Which of the crystals that contain indium has the wanted band gap

The question was which of 10 crystals that contain indium had a band gap of 1.0 eV, within 0.1 eV. We calculated the band gap one candidate at a time, with PBE+D3(BJ) in Quantum ESPRESSO. A prior relaxation with PBEsol supplied the crystal structures.

The mean atomic mass was already known for every candidate. It is listed below.

| candidate | mean atomic mass (u) |
|---|---|
| In3Au3Bi2N2 (P4mm) | 138.13 |
| Ga3InAsN3 (P3m1) | 55.12 |
| Al3GaInBP6 (Cm) | 38.51 |
| Al2InN3 (Cm) | 35.13 |
| GaInP2 (Pmn2_1) | 61.62 |
| AlGaIn2Sb4 (I-4) | 101.67 |
| GaInSb2 (P-4m2) | 107.02 |
| AlInP2 (R3m) | 50.94 |
| MgGaInSnN4 (Pm) | 47.95 |
| Al2In2As3P (Pmm2) | 67.42 |

For crystals that contain indium, earlier data linked mean atomic mass and band gap. A higher mean atomic mass mostly came with a smaller band gap. That guided which candidate we tried.

We started with AlInP2. It gave 1.4 eV. Too high. The next candidate needed a higher mean atomic mass. Al2In2As3P had 67.42 u and gave 0.9 eV. This crystal met the target of 1.0 eV. The search ended.